Finding a crystal with a wanted band gap among crystals that contain tantalum

The question is which of 9 crystals that contain tantalum has a band gap of 2.11 eV, within 0.10 eV. We calculate the band gap with PBEsol in the unnamed code, one candidate at a time. Earlier calculations already give the shortest interatomic distance for every candidate. These values are collected here.

| candidate | structure | shortest distance (Å) |
|---|---|---|
| TaN | P6/mmm | 2.090 |
| TaAlO4 | C2/m | 1.809 |
| KTaO3 | cubic perovskite | 1.993 |
| TaO2 | CdI2 type | 2.061 |
| Ta2N | P-31m | 2.133 |
| Ba2TaBiO6 | C2/m | 1.994 |
| TaO2F | P4_2/mmc | 1.927 |
| TaSi2 | P6_222 | 2.551 |
| Ba2TaBiO6 | R-3 | 1.993 |

For crystals that contain tantalum, previous results suggest that the shortest interatomic distance and the band gap tend to move in opposite directions: a larger shortest interatomic distance mostly means a smaller band gap. The search makes use of this.

The first candidate is TaAlO4, and its band gap comes out as 4.13 eV. The result is above the target, which points to a crystal with a larger shortest interatomic distance. Next is TaN (2.090 Å), giving 0.00 eV. The last two results define a straight line that reaches the target at a shortest interatomic distance of about 1.946 Å. Among those left, TaO2F is closest (1.927 Å), and its result is 2.11 eV. This crystal meets the target within the tolerance, so no further candidates were needed after three runs.